Transverse strain of FeTe2 (Pnnm) versus strain along [010] under uniaxial stress: search for a target value

We search for the strain along [010] under uniaxial stress that brings the transverse strain of FeTe2 (Pnnm) to -0.28 %, within 0.03 %, using PBE calculations in the unnamed plane-wave code. Calculations are available only at -2, -1, +1 and +2 %.

We start at -1 % and obtain 0.16 %. The value so far is too high. Since a crystal that is stretched in one direction usually shrinks across it, the next setting is +2 %, which gives -0.28 %. This lies within the tolerance, and the search is complete.